### Finding a crystal with a wanted minimum direct gap among crystals that contain zinc

Using VASP 6.6.1 with MVS, the minimum direct gap is calculated for one candidate at a time, to find which of 14 crystals that contain zinc has a value of 2.4 eV, within 0.1 eV. Before these calculations, the crystal structures were relaxed with r2SCAN, which is another method.

For every candidate, the mean atomic mass is already available, as shown below.

| candidate | structure | mean atomic mass (u) |
|---|---|---|
| Zn4Te2SeS | P3m1 | 78 |
| ZnTlAsSe | R3m | 106 |
| ZnS | P6_3mc | 49 |
| LiZnAs | half-Heusler | 49 |
| LiZnN | half-Heusler | 29 |
| ZnAlAsSe | R3m | 62 |
| ScZnAsSe | R3m | 66 |
| Zn3Se2S | P3m1 | 64 |
| ZnGeO3 | R3c | 37 |
| ZnAlNO | Pmc2_1 | 31 |
| ZnBiAsSe | R3m | 107 |
| LiZnP | half-Heusler | 34 |
| ZnInAsSe | R3m | 84 |
| LiZnSb | half-Heusler | 65 |

Earlier results for crystals that contain zinc show that those with a higher mean atomic mass mostly have a lower value of the minimum direct gap. This was used to guide the choice of candidates.

The first candidate is Zn4Te2SeS, and its minimum direct gap comes out as 1.7 eV.

Since the result is below the target, a crystal with a lower mean atomic mass is chosen next. This is ZnAlAsSe, whose mean atomic mass is 62 u, and it gives 2.9 eV.

A straight line through the two latest results points to a mean atomic mass near 69 u. The remaining candidate closest to this is ScZnAsSe (66 u). The calculation yields 2.4 eV.

Since this lies within the tolerance, this crystal is the one being searched for.